Task: find the thickness of a film with (110) faces at which CsH (CsCl type) has a minimum direct gap of 2.653 eV ± 0.009 eV, using PBEsol in VASP 6.6.1. The calculations use structures relaxed previously with PBE. Only 5.4, 10.9, 16.3 and 21.8 Å are available as settings for the runs.

The first run, at 16.3 Å, gives 2.526 eV. The value falls short of the target. To find the direction, a second run is made at 10.9 Å. It gives 2.614 eV. The target is still not reached after a step in the right direction, so the next run is at 5.4 Å: 2.650 eV. The result is close enough to 2.653 eV, and the search ends here.